Calculations with PET-OMAD-S in UPET, carried out for one candidate at a time, are used to find which of 9 crystals of space group P4/nmm has a transverse speed of sound of 1.451 km/s within 0.100 km/s.

Already known for all candidates is the mean atomic mass, shown in the table below.

| candidate | mean atomic mass (u) |
|---|---|
| ZrSiO | 45 |
| RbMgBi | 106 |
| PbBrF | 102 |
| ZrVN | 52 |
| GaInN2 | 53 |
| KMgP | 31 |
| SrMgSi | 47 |
| CsLiS | 57 |
| SrZnAsF | 62 |

In earlier work on crystals of space group P4/nmm, crystals with a higher mean atomic mass were mostly found to have a lower transverse speed of sound. The search uses this tendency to select candidates.

1. The search begins with ZrVN, whose transverse speed of sound comes out as 4.212 km/s.
2. As the result exceeds the target, the next candidate has a higher mean atomic mass. This is RbMgBi, at 106 u, which gives 1.487 km/s.

The result matches the target of 1.451 km/s within the tolerance, so this is the crystal that was looked for.